### Finding the biaxial strain in the plane normal to [111] that gives KF (rock salt) its target band gap

This memo tracks a search: for KF (rock salt), what biaxial strain in the plane normal to [111] brings the band gap to 5.96 eV within 0.01 eV? Each run uses PBE in the unnamed code. The choice is restricted to the settings we can actually run, which are -2.5, -2.08, -1.25, -0.83, -0.42, 0, +0.42, +0.83, +1.67, +2.08 and +2.5 %.

We start at -2.5 % and get 6.09 eV. Too high at the very first setting, which was already at the edge of the range. So the search can only continue on one side, and -1.25 % is the next stop. It returns 6.03 eV. Right direction, not enough distance. The next run is further on, at -0.83 %, and gives 6.00 eV. The straight line through the two most recent runs hits the target around -0.27 %. At -0.42 %, the nearest available setting, we get 5.98 eV. A linear estimate from the last two points puts the target near -0.01 %, so we run the closest setting, 0 %, and get 5.96 eV. That result is within the tolerance, which wraps up the search after five runs.